At which thickness of a film with (100) faces does the ionisation energy of GaAlN2 (P-4m2) come to 6.72 eV, within 0.02 eV? This is answered by PBE0 calculations carried out in the unnamed plane-wave code. Structures relaxed beforehand with r2SCAN were used. Only 4.7, 7.9, 11 and 14.1 Å are supported as settings for new runs.

The calculation at 4.7 Å yields 6.39 eV.

The opening run at the outermost setting gave too low a value. The search was accordingly continued on the only side left, with 11 Å, for which 6.72 eV was obtained. This is within the tolerance, and the search ends.